Finding the share of S replaced by As that gives Sn3SeS5 (Cm) the wanted distance to the site's neighbours

For Sn3SeS5 (Cm), we want the share of S replaced by As at which its distance to the site's neighbours equals 2.755 Å within 0.009 Å. Runs with PBE+D3(BJ) in VASP settle this. The settings available for the runs were 0, 6.67, 10 and 20 %, and no others.

We start at 10 %, which gives 2.707 Å.

The result falls short of the target, and one run gives no direction, so the next run is at 20 %. It gives 2.761 Å. With this result inside the tolerance, we can stop the search.